## Picking a crystal with a set minimum optical phonon frequency from crystals of space group P3m1

Calculations with rev-vdW-DF2, run in VASP 6.6.1, are made one candidate at a time to find which of 8 crystals of space group P3m1 reaches a minimum optical phonon frequency of 30.8 cm⁻¹, within 2.0 cm⁻¹. For each candidate, the mean nearest-neighbour distance is already available from earlier calculations.

| candidate | mean nearest-neighbour distance (Å) |
|---|---|
| Ag2PbAsI | 2.75 |
| Ag2PbSbI | 2.87 |
| Cd2PI | 2.62 |
| Ag2PbBiI | 2.95 |
| SrSnCO | 2.21 |
| ZrSeS | 2.61 |
| Ag2PbPI | 2.68 |
| Ga2TeSe | 2.52 |

Earlier results for crystals of space group P3m1 show that those with a larger mean nearest-neighbour distance mostly have a lower minimum optical phonon frequency. This guides the choice of candidates. The search begins with ZrSeS. Its minimum optical phonon frequency is 114.7 cm⁻¹. The result lies above the target. The next candidate therefore has a larger mean nearest-neighbour distance: Ag2PbSbI, at 2.87 Å, which gives 22.3 cm⁻¹. To bring the value up, the search moves to a smaller mean nearest-neighbour distance. With 2.75 Å, Ag2PbAsI is chosen, and it gives 29.6 cm⁻¹. That matches the target of 30.8 cm⁻¹, so this is the crystal that was sought.